The question here is which of 8 crystals of three elements has a Debye temperature of 421 K, within 4 K. The Debye temperature is calculated with EAM in LAMMPS, one candidate at a time.

For each candidate, the mean atomic mass is known in advance, as listed here.

```
candidate,structure,mean atomic mass (u)
Ta2WMo3,Amm2,138.93
FeNi2Pd,P4/mmm,69.91
TaAgW3,Cm,168.07
Co3Ni4Cu,P2/m,59.39
Ni2Cu3Au3,P2/m,112.37
TiTa2W3,P2/m,160.21
Co2Ni2Cu,R-3m,59.76
AlPtMo6,Pm-3,99.72
```

The choice is guided by a trend seen in earlier results for crystals of three elements: a higher mean atomic mass mostly comes with a lower Debye temperature.

For TaAgW3, the first candidate, the result is 314 K.

The value lies below the target, so the next candidate should have a lower mean atomic mass. We choose AlPtMo6 (99.72 u) and obtain 418 K.

That settles the search: this crystal is the one that was looked for.